Matching a set density of states near the Fermi level within crystals that contain yttrium

The search covers 13 crystals that contain yttrium and seeks a density of states near the Fermi level of 0.32 states/eV per atom, within 0.02 states/eV per atom, using WC in SIESTA 5.4.2 for one candidate after another. The table below gives the known mean atomic mass for all candidates.

```json
[
  {"candidate": "YGa6 (Pm-3m)", "mean atomic mass (u)": 72.5},
  {"candidate": "YMg (CsCl type)", "mean atomic mass (u)": 56.6},
  {"candidate": "Y3TiO6 (P-62m)", "mean atomic mass (u)": 41.1},
  {"candidate": "YPd3 (Cu3Au type)", "mean atomic mass (u)": 102.0},
  {"candidate": "YGaPt (P-62m)", "mean atomic mass (u)": 117.9},
  {"candidate": "YZn3C2 (P6/mmm)", "mean atomic mass (u)": 51.5},
  {"candidate": "YC2 (I4/mmm)", "mean atomic mass (u)": 37.6},
  {"candidate": "YCuO3 (cubic perovskite)", "mean atomic mass (u)": 40.1},
  {"candidate": "Y4Se3 (R-3m)", "mean atomic mass (u)": 84.6},
  {"candidate": "YTl (CsCl type)", "mean atomic mass (u)": 146.6},
  {"candidate": "YRu2Si2 (I4/mmm)", "mean atomic mass (u)": 69.4},
  {"candidate": "YMgPt (P-62m)", "mean atomic mass (u)": 102.8},
  {"candidate": "YInPt (P-62m)", "mean atomic mass (u)": 132.9}
]
```

In earlier results for crystals that contain yttrium, the density of states near the Fermi level is mostly higher when the mean atomic mass is higher. The candidates are chosen with this in mind. Starting with YMg, the search obtains 1.24 states/eV per atom. The result exceeds the target. The search moves to a lower mean atomic mass and takes YCuO3 (40.1 u), which gives 0.20 states/eV per atom. A linear estimate from the last two results places the target near a mean atomic mass of 42.0 u. The closest candidate left is Y3TiO6, at 41.1 u, which yields 0.48 states/eV per atom. After three runs, the search stops with no crystal found. The results and the guiding rule give the wanted crystal a mean atomic mass between 40.1 u and 41.1 u, yet none of the untried candidates lies there. YCuO3 comes closest, with 0.20 states/eV per atom.